The goal is an elastic constant C44 of 34 GPa, within 3 GPa, among 11 crystals of the Cu3Au type. The candidates are calculated one by one with PET-OMAD-S in UPET.

Earlier calculations already give the mean nearest-neighbour distance of each candidate, as listed in the table below.

| candidate | mean nearest-neighbour distance (Å) |
|---|---|
| YSn3 | 3.2849 |
| Ni3Si | 2.4479 |
| Cu3Pt | 2.5924 |
| NaPb3 | 3.4321 |
| Mg3P | 2.9773 |
| YPt3 | 2.8709 |
| LiPd3 | 2.6967 |
| LuGa3 | 2.9323 |
| Ti3Au | 2.8405 |
| TaAg3 | 2.8844 |
| CaPb3 | 3.4385 |

Since earlier results for crystals of the Cu3Au type show that those with a larger mean nearest-neighbour distance mostly have a lower elastic constant C44, we let the mean nearest-neighbour distance guide which candidate comes next.

For NaPb3, the first candidate, the calculation yields 17 GPa. Below target. The next choice is YSn3, with a smaller mean nearest-neighbour distance of 3.2849 Å. Its result is 27 GPa. Below target. A candidate with a smaller mean nearest-neighbour distance is taken: Mg3P, mean nearest-neighbour distance = 2.9773 Å, giving 20 GPa. For Mg3P the result went away from the target despite its mean nearest-neighbour distance, a reminder that the rule of thumb is only rough. The search continues. Because the result is too low, we choose YPt3 next, whose mean nearest-neighbour distance of 2.8709 Å is smaller. Its value is 93 GPa. A linear estimate based on the last two results points to a mean nearest-neighbour distance of about 2.9569 Å. Among the candidates still open, LuGa3 (2.9323 Å) is nearest, giving 36 GPa. This is the crystal we were looking for, so the search ends here, after five runs.